One of 14 crystals of three elements is wanted whose minimum direct gap is 1.6 eV within 0.2 eV. The minimum direct gap comes from HSE06@PBE runs in GPAW, one crystal per run. Before the property calculations, each structure was relaxed with PBEsol. The mean atomic mass of each candidate, known beforehand, is listed below.

| candidate | mean atomic mass (u) |
|---|---|
| Cd3TeSe2 (P3m1) | 103.8 |
| CsClO3 (P2_1/m) | 43.3 |
| HfSnO4 (Imma) | 60.2 |
| HfSi3O8 (C2) | 32.6 |
| K2CaH4 (I4/mmm) | 17.5 |
| CsRbO (half-Heusler) | 78.1 |
| YAgS2 (R-3m) | 65.2 |
| NaHF2 (R-3m) | 15.5 |
| Ca2SnO4 (Pbam) | 37.6 |
| MgZnO2 (Ima2) | 30.4 |
| In3Br2Cl (P-6m2) | 90.0 |
| MgZnO2 (R-3m) | 30.4 |
| MgSiP2 (Pna2_1) | 28.6 |
| MgAl2S4 (Pnma) | 29.5 |

Earlier results for crystals of three elements show that those with a higher mean atomic mass mostly have a smaller minimum direct gap. This guides the choice of candidates. Starting with Ca2SnO4, the minimum direct gap comes out at 4.5 eV. Above the target. Next is CsRbO, whose mean atomic mass is higher at 78.1 u, with a result of 3.7 eV. Too high, so next comes a crystal with a higher mean atomic mass: Cd3TeSe2, at 103.8 u. It gives 0.8 eV. The linear estimate is a mean atomic mass of about 96.7 u. Of the remaining candidates, In3Br2Cl comes closest with 90.0 u, and it gives 1.5 eV. That is the crystal sought. Search complete after four runs.